Target: a mean nearest-neighbour distance of 2.794 Å ± 0.005 Å for Ti (hcp), by adjusting the pressure. Calculations: PBE, Quantum ESPRESSO 7.5. The calculations can be run at 0, 4, 8, 12 and 16 GPa and at no other settings.

At 0 GPa, the calculation gives 2.878 Å. The current result is too high, and pressure usually brings the atoms closer together. The search therefore moves to 8 GPa and obtains 2.817 Å. The last two runs, joined by a straight line, point to about 11.0 GPa. The closest setting we can use is 12 GPa, giving 2.792 Å. This is within the tolerance, so the search ends.